From 15 crystals of space group P31m, a crystal with an estimated Vickers hardness of 23.64 GPa, within 1.00 GPa, was sought. Each candidate was calculated individually with GFN1-xTB in tblite. The mean nearest-neighbour distance of each candidate, known from earlier calculations, is listed below.

| candidate | mean nearest-neighbour distance (Å) |
|---|---|
| B6As2PN3 | 1.72 |
| B6AsN5 | 1.63 |
| B6P5N | 1.82 |
| In6As3P2N | 2.45 |
| Si6GeSn5 | 2.47 |
| AlGa2In3As3P3 | 2.45 |
| Al6SbAs3P2 | 2.39 |
| AlGa2In3P6 | 2.44 |
| Si5SnC6 | 1.93 |
| B6AsP2N3 | 1.71 |
| Si2GeSn | 2.46 |
| In6SbAs2P3 | 2.61 |
| B6PN5 | 1.62 |
| Ga5InAs3P3 | 2.45 |
| SiGe8Sn3 | 2.51 |

The choice was guided by earlier results for crystals of space group P31m, in which a larger mean nearest-neighbour distance mostly went with a lower estimated Vickers hardness.

Starting with Ga5InAs3P3, we obtained 4.95 GPa. Since the value fell short of the target, the next candidate had a smaller mean nearest-neighbour distance. This was B6P5N (1.82 Å), which gave 23.54 GPa. This matched the target of 23.64 GPa within the tolerance, so this crystal was the one being looked for.